## The pressure required for a given lattice parameter a of CaSe (rock salt)

The lattice parameter a of CaSe (rock salt) depends on the pressure. The setting at which it reaches 5.886 Å, within 0.009 Å, is located here by calculations with r2SCAN in VASP. Calculations can be performed only at the following settings: 0, 1.5, 3 and 6 GPa.

Starting at 6 GPa, one obtains 5.756 Å. The value obtained so far is too low. Since pressure usually shortens the lattice parameters, the next run is made at 1.5 GPa, which gives 5.887 Å. This value lies within the tolerance, so no further runs are needed.